## Finding the pressure that gives Na3Sb (P6_3/mmc) a chosen lattice parameter c

At which pressure does the lattice parameter c of Na3Sb (P6_3/mmc) come to 9.32 Å? The tolerance is 0.01 Å. To answer this, I ran r2SCAN calculations in VASP 6.6.1. Results can be computed for 0, 0.5, 1 and 1.5 GPa, but not for any other setting.

At 0 GPa, the first run gives 9.47 Å. So far the result is too high. Since pressure usually shortens the lattice parameters, the next setting should be 0.5 GPa. The run with 0.5 GPa gives 9.40 Å. A linear estimate from the last two runs puts the target near 1.07 GPa. The closest setting I can use is 1 GPa. The result there is 9.32 Å. The result matches 9.32 Å within the tolerance. So the search stops after three runs.